Searching crystals that contain silver for a given minimum direct gap

The task is to find, among 10 crystals that contain silver, one whose minimum direct gap is 0.36 eV to within 0.06 eV. Each candidate is calculated separately with PBEsol in VASP.

For each candidate the formation energy is already known from earlier calculations:

```
candidate   structure  formation energy (eV/atom)
ScAgTeS    I2_12_12_1                      −0.832
CsAg2I3          Cmcm                      −0.827
Li3AgPCl          R3m                      −0.699
AlAgS2           P3m1                      −0.733
Cu3AgI4         P-43m                      −0.294
VAgO3           Fd-3m                      −1.535
Ag4BrN          P-43m                       0.542
CsAgCl2        P4/nmm                      −1.255
Li3AgF4          R-3m                      −2.445
AgI          wurtzite                      −0.354
```

In crystals that contain silver, as earlier results show, the minimum direct gap is mostly smaller where the formation energy is higher. This points to which candidate to take. The search starts with Cu3AgI4, which gives 1.09 eV. The value exceeds the target, which points to a crystal with a higher formation energy. Ag4BrN has 0.542 eV/atom, and its calculation gives 0.39 eV. The search is therefore complete after two runs, and this crystal is the answer.